Which of the 11 crystals of three elements has a mean nearest-neighbour distance of 2.6218 Å, within 0.0300 Å? We calculate the mean nearest-neighbour distance of one candidate after another with LDA in VASP. The table below gives the mean atomic mass of each candidate, which is already known.

| candidate | mean atomic mass (u) |
|---|---|
| ScCu4Pt (F-43m) | 82 |
| HfMnN2 (P3m1) | 65 |
| Ge3TeS2 (I4/mmm) | 68 |
| Ti3AgS3 (P6_3/mmc) | 50 |
| AlB2N3 (I-4m2) | 15 |
| FePd3Pt4 (P-4m2) | 144 |
| Zr5Sn3O (P6_3/mcm) | 92 |
| PbTiO3 (P4mm) | 61 |
| Al2GaAs3 (I-4m2) | 58 |
| Al2RhRu (P4/mmm) | 64 |
| CdNi2O4 (spinel) | 42 |

To decide which candidate to try, we rely on earlier results for crystals of three elements, in which those with a higher mean atomic mass mostly also have a larger mean nearest-neighbour distance.

The first candidate is FePd3Pt4, whose mean nearest-neighbour distance comes out at 2.6836 Å.

That is too high, so the next candidate should have a lower mean atomic mass: Zr5Sn3O, with 92 u, which gives 2.6454 Å.

We have therefore found the crystal in question and can stop here.